### Band gap of CsNaF2 (R-3m) as a function of biaxial strain in the (0001) plane

This section determines the biaxial strain in the (0001) plane at which CsNaF2 (R-3m) has a band gap of 5.46 eV, within 0.01 eV, using PBE in VASP. At present, runs can be set up at 0, +0.5, +1 and +1.5 % only.

With the first setting, +0.5 %, the value is 5.43 eV. The result falls short of the target. To find which way to move, a second run is made at +1.5 %, with 5.36 eV. Drawing a straight line through the last two results puts the target near +0.07 %, so the next run is at 0 %. It gives 5.46 eV. With this, the search is complete after three runs.